The task is to find the share of Se replaced by S at which AgBiSe2 (R-3m) has a band gap of 0.77 eV, within 0.01 eV. Calculations with r2SCAN+D4, run in the unnamed code, provide the answer. The available runs cover 0, 12.5, 50, 75 and 100 % and nothing in between.

We start at 75 % and obtain 0.67 eV.

The result lies below the target, and one run cannot tell whether to raise or lower the setting. A second run at 50 % probes this and gives 0.57 eV.

Treating the change between the last two runs as linear, we expect the target near 100 %. The run at 100 %, the nearest available, gives 0.77 eV.

This lies close enough to the target to end the search.